Here we look for a share of Sr replaced by Ba that brings the volume per atom of Sr (fcc) to 67.31 Å³. The tolerance is 0.50 Å³. The runs use r2SCAN in GPAW. Only a fixed set of settings can be run: 0, 37.5, 50, 87.5 and 100 %.

The first try is at 37.5 %, and it gives 60.28 Å³. This is below the target. One point alone shows no direction, so we add a run at 50 %. It gives 61.83 Å³. Draw a straight line through the last two results. It hits the target near 94 %. We run at 100 %, the closest setting we have, and get 66.99 Å³. Good, that is within the tolerance. No more runs are needed.